### The biaxial strain in the (10-10) plane at which ZnS (P6_3mc) reaches a chosen mean nearest-neighbour distance

At which biaxial strain in the (10-10) plane does the mean nearest-neighbour distance of ZnS (P6_3mc) reach 2.337 Å, within 0.001 Å? Calculations with PET-MAD-S 1.6 in UPET answer this. Keep in mind that the crystal can be computed at -1.6, -0.8, 0, +0.8 and +1.6 % only.

We start at 0 %. The result is 2.334 Å. The value so far is too low. Since stretching a crystal usually moves its atoms apart, the next setting to try is +1.6 %, which gives 2.340 Å. A straight line through the last two runs reaches the target at about +0.80 %. The nearest available setting is +0.8 %, which gives 2.337 Å. The run at +0.8 % gives 2.337 Å, within the allowed range around 2.337 Å. So the answer is +0.8 %, found in three runs.